**A survey of films that contain nitrogen for a target band gap**

Calculations with SIESTA, using PW91, are performed candidate by candidate in order to find which of 16 films that contain nitrogen has a band gap of 0.819 eV, within 0.080 eV. Earlier calculations give the mean nearest-neighbour distance of each candidate, as listed in the table below.

```
candidate            crystal structure                    film  mean nearest-neighbour distance (Å)
Ti2CN(110)                      P4/mmm                   8.5 Å                                2.083
Sc2Ga5In3N10(11-20)                  –  8 Å, Sc at the surface                                1.981
HfTiN(100)                      Pmn2_1                   4.7 Å                                2.030
TiGaN2(001)                          –  8 Å, Ti at the surface                                2.112
Al2PN(11-20)                       R3m                   8.6 Å                                2.005
In2PN(11-20)                      P3m1                   5.8 Å                                2.258
GaInN2(11-20)                        –  8 Å, In at the surface                                1.986
Li2HfN2(10-11)                   P-3m1                   5.0 Å                                2.069
LaCuNCl(11-20)                     R3m                   8.0 Å                                2.022
GaN(001)                             –  8 Å, Ga at the surface                                2.112
Zr2CN(11-20)                      R-3m                   8.2 Å                                2.223
Ga5In3Bi2N10(11-20)                  –  8 Å, Bi at the surface                                1.999
LaVN2F2(110)                      Imma                   5.3 Å                                1.889
In2BiN(110)                          –  10 Å, N at the surface                                2.329
Al2Ga5In3N10(11-20)                  –  8 Å, Al at the surface                                1.934
Li2SnN2(10-11)                   P-3m1                   7.6 Å                                2.146
```

The choice is guided by earlier results for films that contain nitrogen, in which the band gap is mostly smaller where the mean nearest-neighbour distance is larger.

The calculation for Ti2CN(110), the first candidate, yields 0.000 eV.

As the result falls short of the target, the next candidate should have a smaller mean nearest-neighbour distance. Al2Ga5In3N10(11-20), with 1.934 Å, yields 1.053 eV.

The two most recent results, taken as lying on a straight line, indicate a mean nearest-neighbour distance of approximately 1.967 Å. Sc2Ga5In3N10(11-20), with 1.981 Å, is closest to this and yields 1.379 eV.

Contrary to the rule of thumb, Sc2Ga5In3N10(11-20) has moved away from the target, and so the mean nearest-neighbour distance cannot be the only factor. We carry on with the remaining candidates. To lower the result, a candidate with a larger mean nearest-neighbour distance is needed, and HfTiN(100) (2.030 Å) is calculated next, giving 0.000 eV.

Joining the last two results by a straight line suggests a mean nearest-neighbour distance near 2.001 Å. Among those left, Ga5In3Bi2N10(11-20) (1.999 Å) is the nearest and gives 1.490 eV.

On a linear estimate from the last two results, the target corresponds to a mean nearest-neighbour distance of roughly 2.013 Å. The closest remaining candidate is Al2PN(11-20), at 2.005 Å, which yields 0.792 eV.

This is the crystal that was looked for, and no further candidates need be examined.